# Finding the shear strain between [010] and [001] at which Si7SnC8 (Pm) reaches a target band gap

Sought: the shear strain between [010] and [001] that brings the band gap of Si7SnC8 (Pm) to 1.488 eV, within 0.008 eV. Each run uses PBE in the unnamed code. Only the settings 0, +2.25, +4.5 and +6.75 % are available for calculation, and no values in between can be run.

First, +6.75 %: the run gives 1.342 eV. Since the first run already used an end setting and fell short, the remaining candidates all lie on one side of it. Of these, +2.25 % was tried next and gave 1.489 eV. Since the result is within the tolerance, the search ends.